Which of 12 crystals of three elements has a mean nearest-neighbour distance of 2.46 Å, within 0.04 Å? To answer this, we calculate the mean nearest-neighbour distance of one candidate after another with SevenNet-0 in SevenNet. The table below gives the mean atomic mass of every candidate, which is known beforehand.

```
candidate	structure	mean atomic mass (u)
LaScO3	R3c	46
FePt2Ir	Heusler	160
BeAl2O4	Pnma	18
GeSnO4	P2_1/c	43
NiPt6Si	P4/mmm	157
Al3BN4	P3m1	18
GaInN2	P-4m2	53
ZnSO4	F-43m	27
TaCuS3	Pnma	68
CdSnO3	Cm	56
Ge2SnO6	C2/c	40
Cr2CuS4	C2/m	42
```

Since earlier results for crystals of three elements show that a higher mean atomic mass mostly accompanies a larger mean nearest-neighbour distance, we let the mean atomic mass guide the choice.

1. For Ge2SnO6, the first candidate, the mean nearest-neighbour distance is found to be 1.79 Å.
2. The result falls short of the target. We therefore turn to NiPt6Si, whose mean atomic mass is higher at 157 u, and obtain 2.74 Å.
3. The result exceeds the target. We therefore turn to TaCuS3, whose mean atomic mass is lower at 68 u, and obtain 2.30 Å.

With these results in hand, the search ends without a match. Taken together with the rule that guided the search, the evidence places the wanted crystal's mean atomic mass between 68 u and 157 u, yet none of the untried candidates falls in that interval. The closest value found was that of TaCuS3, at 2.30 Å.